**Finding the strain along [010] under uniaxial stress that gives ZrHfTi2O8 (C222) a wanted transverse strain**

For ZrHfTi2O8 (C222), the transverse strain is to be brought to 0.6 %, within 0.1 %, by choosing the strain along [010] under uniaxial stress. Calculations with PBEsol in VASP at different settings settle the question. Calculations are available only at -2, -1, +1 and +2 %, so the answer has to be chosen from among these settings.

The first run, at −1 %, gives 0.3 %. The result up to now is too low. It is known that a crystal that is stretched in one direction usually shrinks across it, so the setting should be changed in that sense, and we therefore try −2 %, obtaining 0.6 %. That is close enough to the target, and the search is complete after two runs.